Goal: the pressure at which the band gap of YAlO3 (cubic perovskite) reaches 4.70 eV, within 0.01 eV. Calculations use G0W0@PBE in ABINIT 10.8.3. Structures come from an earlier relaxation with PBE. The available settings are 0, 5, 10 and 15 GPa. No others can be run.

Run 1, at 0 GPa: 4.57 eV.

An extreme setting was used for the first run. The value it gave was too low. The search can only move one way from there. 5 GPa came next. It gave 4.62 eV.

The last two points on a straight line give about 13.0 GPa for the target. The run goes to 15 GPa, the nearest option, and gives 4.70 eV.

The target was 4.70 eV. This result is within the tolerance. No further runs are needed.